### Selecting from crystals that contain tungsten for a required maximum atomic spin moment

Among 12 crystals that contain tungsten, we search for one whose maximum atomic spin moment is 1.52 μB within 0.07 μB. The candidates are calculated one by one with PBE, using FLEUR MaX-R8.1. For each candidate, the density of states near the Fermi level from earlier calculations is listed here.

```
candidate          DOS within 0.2 eV of the Fermi level (states/eV per atom)
TaCo6W (P4/mmm)                                                         0.90
CrGa8W (C2/m)                                                           0.37
CoNiW2 (P4/mmm)                                                         1.15
TiW (P4/mmm)                                                            1.27
HfCrWC3 (P3m1)                                                          0.32
VWO4 (Cmmm)                                                             0.44
Co3W (Cu3Au type)                                                       0.81
Co7W (Pmm2)                                                             1.04
MnWO4 (Cmmm)                                                            0.29
AlCo6W (P-6m2)                                                          1.12
Co2RhW (P4/mmm)                                                         0.68
TaCo4W (F-43m)                                                          1.63
```

In crystals that contain tungsten, as earlier results show, the maximum atomic spin moment mostly decreases as the density of states near the Fermi level becomes higher. This served as our guide in the search. Our first candidate, TaCo6W, gives a maximum atomic spin moment of 0.26 μB. To bring the value up, we take CrGa8W, which has a lower density of states near the Fermi level (0.37 states/eV per atom). This gives 1.90 μB. A linear estimate from the last two results gives a density of states near the Fermi level of about 0.49 states/eV per atom. The closest remaining candidate is VWO4, at 0.44 states/eV per atom. It gives 1.50 μB. This is the crystal we were looking for, so the search ends here.